To settle which pressure yields a density of 2.411 g/cm³ for AlB3N4 (Pmm2), within 0.006 g/cm³, a series of PBE+D3(BJ) calculations was run in VASP. Runs are available at 0, 0.5, 1, 1.5 and 2 GPa and at no other settings.

At 2 GPa, the opening run comes out at 2.458 g/cm³. It is known that pressure raises the density. Since the value found so far is too high, the search shifts accordingly to 1.5 GPa, where the result is 2.430 g/cm³. A straight line through the last two runs reaches the target at about 1.16 GPa. The nearest available setting is 1 GPa, which gives 2.399 g/cm³. In the end no setting hits the mark. The neighbouring settings 1 GPa and 1.5 GPa give results that bracket the target of 2.411 g/cm³, yet neither falls within the tolerance. The closer of the two is 1 GPa, at 2.399 g/cm³, and a straight line between the two results would reach the target at roughly 1.19 GPa.